Target density for Ni2AgSn (Heusler): search over strain along [111] under uniaxial stress

The aim is to find the strain along [111] under uniaxial stress at which Ni2AgSn (Heusler) has a density of 10.173 g/cm³, to within 0.010 g/cm³. Calculations use PBEsol in GPAW. We can run the calculation at -3, -1.5, 0, +1.5 and +3 %, but not at any other setting.

A first run at −1.5 % yields 10.203 g/cm³.

So far the result is too high. It is known that stretching a crystal usually lowers its density. This points to 0 % as the next setting, which yields 10.136 g/cm³. No setting meets the tolerance. The target of 10.173 g/cm³ lies between the results for −1.5 % and 0 %, which are neighbouring settings, but neither is close enough. The nearer one is −1.5 %, with 10.203 g/cm³. A straight line between the two results reaches the target at about −0.8 %.